Finding the biaxial strain in the (010) plane that gives InCuSe2 (Pmn2_1) a chosen volume per atom

At what biaxial strain in the (010) plane does the volume per atom of InCuSe2 (Pmn2_1) reach 25.303 Å³, to within 0.060 Å³? We answer this with calculations using PBE in VASP 6.6.1. We can carry out runs at -2, -1, 0, +1 and +2 % and at no other settings.

The search opens with a run at 0 %, which gives 25.619 Å³. So far the value is too high. Physics gives a clear hint here: stretching a crystal usually gives it more volume. Following that hint, we move to -1 % and obtain 25.319 Å³. This result lies within the tolerance, which completes the search.